Among 14 crystals of space group C2/m that contain oxygen, we search for one whose shear modulus is 20.83 GPa within 2.00 GPa. The candidates are calculated one by one with MACE-MPA-0, using MACE 0.3.16. From earlier calculations, the formation energy of each candidate is already known. The values are listed below.

| candidate | formation energy (eV/atom) |
|---|---|
| ZnSnO2 | -1.189 |
| LaNbSn2O6 | -2.343 |
| YSc2Cu3O6 | -2.490 |
| Cd2Sn3O8 | -1.629 |
| Sr4RhSbO8 | -2.317 |
| Sr2NbRuO6 | -2.516 |
| BaAu2PbO4 | -1.175 |
| Y6TaNbO14 | -3.507 |
| In4PIO4 | -1.081 |
| YAl2Cu3O6 | -2.237 |
| Sr2RuSnO6 | -2.105 |
| NbO2 | -2.578 |
| MgTiCu2O4 | -2.122 |
| NaLa3Au2O6 | -2.498 |

In crystals of space group C2/m that contain oxygen, as earlier results show, the shear modulus mostly decreases as the formation energy becomes higher. This served as our guide in the search.

The search begins with ZnSnO2. Its shear modulus is 23.61 GPa. Since the value is too high, the next choice is In4PIO4, with a higher formation energy of -1.081 eV/atom. Its result is 21.59 GPa. With 21.59 GPa, In4PIO4 is within tolerance, so it is the answer. In total we needed two runs.